This search looks for the share of Sn replaced by Ti that gives SnO2 (Pa-3) a volume per atom of 10.8 Å³ ± 0.1 Å³. The runs are made with rigid-ion Morse in LAMMPS 22 Jul 2025. Results can be obtained at 0, 25, 50, 75 and 100 % only.

A first calculation at 0 % yields 11.1 Å³. The first run used a setting at one end of the range. Its value was too high. Only settings on one side remain. The next run uses 50 %. It gives 10.5 Å³.

A straight line through the last two runs reaches the target near 25 %. The nearest available setting is 25 %, which gives 10.8 Å³. This meets the target of 10.8 Å³. The search took three runs.

The table lists each run described above, in order.

```
share replaced (%)  volume per atom (Å³)
0                                   11.1
50                                  10.5
25                                  10.8
```